The aim is to find the biaxial strain in the (11-20) plane at which MoN (P6_3/mmc) has a mean nearest-neighbour distance of 2.1296 Å, to within 0.0010 Å. Each trial setting is calculated with HSE06 using the unnamed code. Runs are available at -1.5, -1, -0.5 and 0 % and at no other settings.

We begin at 0 % and obtain 2.1376 Å. The value obtained so far is too high. Since stretching a crystal usually moves its atoms apart, the next run uses -0.5 %, which gives 2.1294 Å. With this result inside the tolerance, we stop after two runs. Interpolation between the runs puts the setting for 2.1296 Å itself at about -0.488 %.